# Picking a candidate from point defects in crystals that contain tin with a given substitution energy

The question is which of 11 point defects in crystals that contain tin has a substitution energy of -0.86 eV, within 0.04 eV. The substitution energy is calculated with PBEsol in VASP, one candidate at a time. Here are the changes in volume per atom of the candidates, taken from calculations done before:

| candidate | crystal structure | defect | change in volume (%) |
|---|---|---|---|
| Cs4Au7Sn2 | R-3m | Ag-doped, cell of 26 atoms | 0.3 |
| Si2GeSnC2 | P3m1 | Ga-doped, cell of 24 atoms | -0.8 |
| HfSnS4 | Imma | Al-doped, cell of 24 atoms | -3.0 |
| TiSn3Se4S4 | Cm | P-doped, cell of 24 atoms | 3.1 |
| Zr3Sn | Pm-3n | Y-doped, cell of 32 atoms | 1.0 |
| InAg6Sn | P4/mmm | Ge-doped, cell of 32 atoms | -0.5 |
| Si7Sn | I-42m | As-doped, cell of 32 atoms | -1.6 |
| Si2GeSn | P-4m2 | Bi-doped, +2% biaxial strain in the (001) plane, cell of 32 atoms | 0.4 |
| Hf2SnC | P6_3/mmc | Al-doped, cell of 32 atoms | -0.6 |
| Cu2ZnSnSe4 | I-42m | Hg-doped, cell of 32 atoms | 2.9 |
| MgZnGeSnO6 | R3 | Cd-doped, cell of 40 atoms | 2.4 |

Earlier results for point defects in crystals that contain tin show that those with a larger change in volume per atom mostly have a higher substitution energy. That is a useful guide when choosing the next candidate.

The calculation for P-doped TiSn3Se4S4, the first candidate, gives 1.45 eV. We are above the target, so I chose As-doped Si7Sn, which has a smaller change in volume per atom (-1.6 %). The calculation gives 0.04 eV. The result is above the target, so I moved to a crystal with a smaller change in volume per atom, namely Al-doped HfSnS4 (-3.0 %). That gives -0.86 eV. So this crystal is the one, found after three runs.